We ask what share of Y replaced by Lu brings the volume per atom of NaYS2 (R-3m) to 22.112 Å³, allowing a deviation of 0.040 Å³. The answer is sought through calculations with PET-OMAD-S in UPET. The calculations, however, can be carried out only at the settings 0, 33.3, 66.7 and 100 %, and the answer must therefore be sought among these values.

The first run, at 66.7 %, gives 21.518 Å³.
The value is below the target, and a single run leaves open which way to go. A further run is therefore made at 33.3 %, with the result 21.814 Å³.
This is closer, though not yet close enough, so we continue in the same direction to 0 %, where the result is 22.089 Å³.
The result falls within the tolerance of the target, and the search is complete after three runs.

The runs described above are collected in the following table in the order in which they were carried out.

```
share replaced (%)  volume per atom (Å³)
66.7                              21.518
33.3                              21.814
0                                 22.089
```